Using VASP with PBE, we calculate the density of 9 crystals of space group Cm that contain selenium one by one until one comes to 5.484 g/cm³, within 0.090 g/cm³. For every candidate, the mean atomic mass is known beforehand and given below.

```
candidate     mean atomic mass (u)
Ge2Sn2Te3Se                    106
Ir3Te5Se                       144
Zn5Te3Se2                       87
ZnCdSn2PbSe5                   102
Mg3Cd3Se4S2                     66
Zn3Hg2Te3Se2                   114
Hg3SeS2                        124
CdSnTeSe                       109
Cd2SeS                          84
```

Candidates are chosen using a trend seen in earlier results for crystals of space group Cm that contain selenium. Those with a higher mean atomic mass mostly show a higher density. We begin with ZnCdSn2PbSe5, which gives 6.354 g/cm³. Since the value is above the target, we turn to Cd2SeS, with a lower mean atomic mass of 84 u. It returns 4.994 g/cm³. A linear estimate from the last two results gives a mean atomic mass of about 90 u. The closest remaining candidate is Zn5Te3Se2, at 87 u, which yields 5.328 g/cm³. Status: no match found. The rule guiding the search, together with the results so far, puts the required mean atomic mass between 87 u and 102 u. None of the candidates not yet computed lies there. Closest result: Zn5Te3Se2, with 5.328 g/cm³.